## Selection among films with (0001) faces by surface energy

The target is a surface energy of 2.518 J/m², within 0.100 J/m². The candidates are 12 films with (0001) faces. One candidate at a time is calculated with PET-MAD-S 1.6+D3(BJ) in UPET.

The table below lists one value per candidate. That value is the mean nearest-neighbour distance, taken from earlier calculations.

\begin{tabular}{lrrr}
\hline
candidate & crystal structure & film & mean nearest-neighbour distance (Å) \\
\hline
AlGaO3(0001) & R-3 & 13.3 Å & 1.8540 \\
LuF3(0001) & P-3c1 & 6.8 Å & 2.2338 \\
Rh2O3(0001) & R-3c & 6.9 Å & 1.9597 \\
Ge3N4(0001) & P6\_3/m & 7.8 Å & 1.7870 \\
B6P(0001) & R-3m & 7.9 Å & 1.7222 \\
MoSn2(0001) & P6\_222 & 12.3 Å & 2.7934 \\
Al2O3(0001) & R-3c & 4.3 Å & 1.7336 \\
Sc2O3(0001) & P-3m1 & 11.1 Å & 2.1028 \\
Si3N4(0001) & P6\_3/m & 4.4 Å & 1.6587 \\
In2S3(0001) & R-3c & 11.6 Å & 2.5529 \\
WSi2(0001) & P6\_222 & 4.4 Å & 2.5151 \\
Ga2O3(0001) & R-3c & 9.0 Å & 1.8686 \\
\hline
\end{tabular}

For films with (0001) faces, the mean nearest-neighbour distance and the surface energy tend to move in opposite directions. A larger mean nearest-neighbour distance usually means a lower surface energy. The search uses this pattern.

1. The first candidate is Sc2O3(0001). Its surface energy comes out as 0.910 J/m².
2. The result falls short. Next comes Si3N4(0001), with a smaller mean nearest-neighbour distance of 1.6587 Å. The calculation gives 3.338 J/m².
3. The last two results, joined by a straight line, suggest a mean nearest-neighbour distance of about 1.8087 Å. Among those left, Ge3N4(0001) (1.7870 Å) is closest, and it gives 2.462 J/m².

The crystal matches the target within the tolerance. No further candidates are needed.